A formation energy of -0.6046 eV/atom, within 0.1000 eV/atom, was sought among 15 crystals of space group Pmmm by calculating one candidate at a time with PBEsol in VASP. For each candidate, the mean nearest-neighbour distance is known from previous calculations and is shown in the table below.

| candidate | mean nearest-neighbour distance (Å) |
|---|---|
| Hf3SiO8 | 2.057 |
| ZrSiO4 | 1.897 |
| Mn3Ni7PdPt | 2.489 |
| NiPdPtRu | 2.660 |
| BaCaTiNbO6 | 2.146 |
| MnAlNiIr | 2.544 |
| HfNbVIrO8 | 1.979 |
| HfRu2W | 2.715 |
| TiTaMo2 | 2.695 |
| Mn2NiPt | 2.564 |
| TaNb3C4 | 2.216 |
| Fe2PdPt | 2.648 |
| In3AuP4 | 2.711 |
| Na3Ag3P2 | 2.599 |
| YGa3N4 | 2.141 |

In the search, use was made of the tendency, seen in earlier results for crystals of space group Pmmm, of a larger mean nearest-neighbour distance to go mostly with a higher formation energy.

First, TiTaMo2 was calculated, yielding a formation energy of -0.0741 eV/atom. As the value exceeded the target, Mn2NiPt, whose mean nearest-neighbour distance is smaller at 2.564 Å, was calculated next and gave -0.0840 eV/atom. A crystal with a smaller mean nearest-neighbour distance was needed after this high value, and Mn3Ni7PdPt, at 2.489 Å, was calculated, giving -0.0981 eV/atom. The target having been exceeded, TaNb3C4 was chosen for its smaller mean nearest-neighbour distance of 2.216 Å. Its calculation gave -0.6480 eV/atom. The result matches the target of -0.6046 eV/atom, and the search among the crystals was ended.